The task is to find which of 11 crystals of three elements has a volume per atom of 19.602 Å³, give or take 0.600 Å³. Each candidate is calculated in turn with CHGNet 0.3.0, using the chgnet package.

The mean atomic mass of every candidate is already known and is listed in the table below.

| candidate | mean atomic mass (u) |
|---|---|
| Co2RuO4 (Imma) | 40 |
| MnFeTe2 (P-3m1) | 91 |
| TiWO5 (Pmma) | 45 |
| K2PtC2 (P-3m1) | 59 |
| HgCdSe2 (P-4m2) | 118 |
| LiCoO2 (R-3m) | 24 |
| ZrTiO4 (P4/nbm) | 34 |
| Y2Si2O7 (C2/m) | 31 |
| Ti5CN4 (I4/m) | 31 |
| BiFeO3 (R3c) | 63 |
| LaNi2Ge2 (I4/mmm) | 80 |

Previous results for crystals of three elements point to a pattern. Those with a higher mean atomic mass tend to have a larger volume per atom, and this pattern steers the search.

For LiCoO2, tried first, the volume per atom is 8.225 Å³.

The result is below the target. Turning to a crystal with a higher mean atomic mass, we pick LaNi2Ge2 (80 u) and get 17.511 Å³.

A linear estimate from the two latest results suggests a mean atomic mass of roughly 93 u. Among those not yet tried, MnFeTe2 is nearest, with 91 u. Its result is 19.746 Å³.

The target of 19.602 Å³ has now been reached closely enough, and this crystal ends the search after three runs.